The goal is a volume per atom of 20.960 Å³ for BaAlGeH (P3m1), within 0.010 Å³. We vary the strain along [0001] under uniaxial stress and calculate each setting with PET-OMAD-S in UPET. We pick the answer from 0, +0.5, +1 and +1.5 %, because those are the only settings we can run.

Our first run uses +1 % and returns 20.892 Å³. The current value is too low. Physics tells us that stretching a crystal usually gives it more volume. On that basis we pick +1.5 % next and get 20.963 Å³. This lies within the tolerance, so the search stops here after two runs. Interpolating between the runs, exactly 20.960 Å³ lies at about +1.479 %.